Question: at what pressure does the Poisson's ratio of Lu (hcp) reach 0.2740, within 0.0007? I answered this with PET-OMAD-S calculations in UPET. Only 0, 0.5, 1 and 1.5 GPa can be run, and nothing in between.

The initial calculation at 0 GPa gives 0.2601. Result of the first run is too low, and it was taken at the outermost setting. The search therefore continues on the only side left, with 0.5 GPa, giving 0.2648.

From a linear estimate the target lies at about 1.48 GPa, so next is 1.5 GPa, the closest available. It gives 0.2735. Within tolerance. The answer is 1.5 GPa, with 0.2735 (three runs in total).